Goal: find the share of Ir replaced by Cu that gives Ir (fcc) a mean nearest-neighbour distance of 2.6810 Å, to within 0.0090 Å. Each run is a PBEsol calculation in VASP. The search is limited to 0, 25, 50, 75 and 100 %. Runs at other settings are not possible.

A first calculation at 50 % returns 2.6233 Å. That is too low. We need a second point to see the trend and choose 100 %. The result is 2.5224 Å. A straight line through the last two runs reaches the target near 21 %. The closest available setting is 25 %, which gives 2.6794 Å. This is within the tolerance, so the search ends.